For Al2AsP (P3m1), a volume per atom of 21.662 Å³ is wanted, with a tolerance of 0.300 Å³. The share of P replaced by N is changed from run to run, and the volume per atom is calculated each time with r2SCAN in VASP. It should be kept in mind that runs are possible at 0, 33.3, 66.7 and 100 % and at no other settings.

To begin with, a calculation is made at 33.3 %. It gives 19.412 Å³. Since the value is too low and the right direction is not yet known, a second run is made at 100 %. This gives 15.919 Å³.

The result is further from the target than before, which shows that the wrong direction was chosen. A run at 0 %, on the other side, gives 21.648 Å³. The required accuracy has been reached, and the search is finished with three runs.